The question is which biaxial strain in the (100) plane brings the density of LaYV2O8 (I-4) to 4.97 g/cm³, within 0.01 g/cm³. Calculations with SevenNet-0 in SevenNet answer it. The set of possible settings is limited to -3, -2, -1 and 0 %.

Starting at 0 % yields 4.87 g/cm³. The value so far is too low. It is known that stretching a crystal usually lowers its density. This points to -1 %. The run there gave 4.92 g/cm³.

A straight line through the last two runs reaches the target near -2.0 %. The nearest available setting is -2 %. It gives 4.96 g/cm³. The value falls inside the tolerance. The search took three runs in all.